**Finding the pressure that gives In2CdSe4 (I-42m) a chosen lattice parameter a**

The aim here is a lattice parameter a of 5.817 Å for In2CdSe4 (I-42m), to within 0.010 Å, by adjusting the pressure. Each trial is a calculation with PET-OMat-S in UPET. It helps to keep in mind that the calculations cover just 0, 1.5, 3 and 4.5 GPa, and nothing beyond these settings.

Starting at 0 GPa, the calculation returns 5.897 Å.

With the current result too high, physics offers a clear hint: pressure usually shortens the lattice parameters. Following that hint, the search moves to 1.5 GPa, which gives 5.817 Å.

The target of 5.817 Å has now been reached closely enough, and the search finishes after two runs.